**Searching elemental crystals for a given density of states near the Fermi level**

There are 12 elemental crystals to choose from, and the goal is a density of states near the Fermi level of 0.424 states/eV per atom within 0.050 states/eV per atom. Candidates are calculated in turn with rVV10 in VASP 6.6.1. Earlier calculations give the mean nearest-neighbour distance for every candidate, listed below.

```
candidate     mean nearest-neighbour distance (Å)
Au (fcc)                                    2.977
Sn (diamond)                                2.897
Fe (fcc)                                    2.475
W (bcc)                                     2.779
Rh (fcc)                                    2.735
Tc (fcc)                                    2.761
Te (Pm-3m)                                  3.242
Fe (bcc)                                    2.459
Ir (fcc)                                    2.772
Ta (P6/mmm)                                 2.756
Re (fcc)                                    2.794
Al (hcp)                                    2.834
```

Among elemental crystals, a larger mean nearest-neighbour distance has mostly gone with a lower density of states near the Fermi level in earlier results, so the next candidate is chosen accordingly.

1. For Re, the first candidate, the result is 0.883 states/eV per atom.
2. The result is above the target, so I moved to a crystal with a larger mean nearest-neighbour distance, namely Sn at 2.897 Å. It gives 0.117 states/eV per atom.
3. A linear estimate from the last two points places the target near a mean nearest-neighbour distance of 2.856 Å. The nearest candidate left is Al (2.834 Å), which gives 0.423 states/eV per atom.

That result is within the tolerance of the target, so this is the crystal the search was after.